We look for a crystal among 9 bismuth-doped crystals with a change in volume per atom of 4.71 %, to within 0.10 %. Each run covers one candidate, with PBEsol in VASP.

For each candidate, the distance to the site's neighbours from earlier calculations is listed below.

```
candidate,crystal structure,defect,mean distance to neighbours (Å)
Zn3CdSeS3,Pm,"Bi-doped, +1% biaxial strain in the (001) plane, cell of 32 atoms",2.652
MoN,WC type,"Bi-doped, cell of 36 atoms",2.397
CaY2Te2Se2,P2/m,"Bi-doped, cell of 28 atoms",3.073
SnSb2Te2Se2,R-3m,"Bi-doped, cell of 28 atoms",2.955
Zn3Cd3SeS5,P3m1,"Bi-doped, cell of 36 atoms",2.779
Ge2Sb2Te5,Cm,"Bi-doped, cell of 36 atoms",3.111
ZnCd2Hg2Te5,R3m,"Bi-doped, cell of 30 atoms",3.027
MnCr2O4,spinel,"Bi-doped, cell of 28 atoms",2.188
HfCdB2O6,R-3,"Bi-doped, cell of 40 atoms",2.408
```

For bismuth-doped crystals, earlier results link a larger distance to the site's neighbours mostly to a smaller change in volume per atom. The next candidate is chosen accordingly. Starting with Bi-doped Zn3CdSeS3, we obtain a change in volume per atom of 1.49 %. Below target. The next candidate, Bi-doped MnCr2O4, has a smaller distance to the site's neighbours of 2.188 Å and gives 4.74 %. This crystal fits the target within tolerance, so the search stops here.